## Determination of the biaxial strain in the (100) plane required for a given volume per atom of Cd2HgF6 (Immm)

The question is at which biaxial strain in the (100) plane the volume per atom of Cd2HgF6 (Immm) reaches 12.75 Å³, within 0.02 Å³. It is answered by calculations with LDA in Quantum ESPRESSO 7.5. At settings other than -2, -1, 0, +1 and +2 %, no runs could be done.

Starting at 0 %, one obtains 12.84 Å³. The current result is too high, and stretching a crystal usually gives it more volume. This fixes the side on which the next setting is chosen. At −2 % the calculation gives 12.66 Å³. A linear estimate from the last two results places the target near −1.0 %. The run is made at −1 %, the closest available setting, and yields 12.75 Å³. With this value the tolerance is met, and the search is complete.